For Ti4Al2CN (P-3m1), we search for the pressure that gives a volume per atom of 13.090 Å³, within 0.040 Å³. Each run uses PBEsol in GPAW. The workflow accepts only 0, 2.5, 5, 7.5 and 10 GPa as settings, so the answer has to come from this list.

Our first run uses 0 GPa and returns 13.290 Å³. So far the result is too high. We know that pressure lowers the volume per atom, so the next run uses 2.5 GPa and gives 13.083 Å³. This meets the target of 13.090 Å³ within the tolerance, which ends the search after two runs. An interpolation between the runs gives about 2.42 GPa for exactly 13.090 Å³.